### Determination of the biaxial strain in the (0001) plane at which Co2Ni3Si10 (R-3m) attains a prescribed strain normal to the plane

Calculations with PBEsol, performed with VASP, are used to establish at which biaxial strain in the (0001) plane the strain normal to the plane of Co2Ni3Si10 (R-3m) comes to 1.1 % within 0.1 %. The settings open to calculation are restricted to -1.6, -0.8, +0.8 and +1.6 %.

The search is begun at −0.8 %, where 0.5 % is obtained.

The value obtained so far is too low. Since a crystal that is stretched in a plane usually gets thinner across it, the next run is made at −1.6 %, which gives 1.1 %. The deviation from the target of 1.1 % is within the tolerance, so the search stops here, after two runs in all.